## Finding the biaxial strain in the (001) plane that gives CdSe (zinc blende) a chosen density

The goal is to find the biaxial strain in the (001) plane that gives CdSe (zinc blende) a density of 5.64 g/cm³, within 0.01 g/cm³. Calculations with Stillinger-Weber in LAMMPS 22 Jul 2025 are used for this. The calculations can only be done at 0, +0.8, +1.6 and +2.4 %.

The first calculation is at 0 %. The result is 5.74 g/cm³. So far the result is too high. Since stretching a crystal usually lowers its density, the next setting should be +0.8 %. The run with +0.8 % gives 5.69 g/cm³. A linear estimate from the last two runs puts the target near +1.60 %. The closest setting I can use is +1.6 %. The result there is 5.64 g/cm³. The result of 5.64 g/cm³ is within the tolerance. So the target is reached at +1.6 %. The search needed three runs.